The aim is a band gap of 0.16 eV for CdPbS2 (Cm), within 0.01 eV, and the setting to vary is the pressure. Each run is an LAK calculation in VASP. I should add that the structures themselves were relaxed earlier with r2SCAN+rVV10, not with the method used for these values. Runs are possible at 0, 0.5, 1 and 1.5 GPa, and at no other settings.

The first run, at 0 GPa, gives 0.27 eV. My first run used a setting at one end of the range, and the value came out too high. That leaves settings on one side only, so I try 0.5 GPa next, which gives 0.23 eV. From a straight line through the two latest points I estimate about 1.38 GPa. So I run at 1.5 GPa, the nearest setting available, and find 0.15 eV. The result lies within the tolerance of the target, so I am done after three runs.

For reference, here are all of these runs in the order I carried them out.

```
pressure (GPa),band gap (eV)
0,0.27
0.5,0.23
1.5,0.15
```